The aim of this series of runs is to find the share of Ta replaced by Nb at which the work function of TaS2 (single layer) reaches 6.268 eV, within 0.007 eV. Each run is an LDA calculation in VASP 6.6.1. The geometries come from an earlier relaxation with r2SCAN and were kept as they were for the present calculations. Because runs are possible only at 0, 25, 50, 75 and 100 %, any setting outside this list lies beyond what the data set can address.

The first run, at 75 %, gives 6.320 eV.

The value is above the target. Since one run alone does not tell in which direction to go, a second one follows at 100 %, giving 6.333 eV.

That step moved away from the target. The search therefore turns to the other side, and the run at 50 % yields 6.269 eV.

This is within the tolerance of the target, so the search ended here after three runs.